The density of SrCaO2 (R-3m) was to be brought to 4.30 g/cm³, within 0.01 g/cm³, by choosing the pressure. Each run used r2SCAN in the unnamed code. Runs were possible only at 0, 2, 4 and 6 GPa.

Run 1 was made at 2 GPa and gave 4.38 g/cm³. The value so far was too high. Since pressure raises the density, the next run used 0 GPa, which gave 4.30 g/cm³. This was close enough to 4.30 g/cm³ to end the search. In total it took two runs.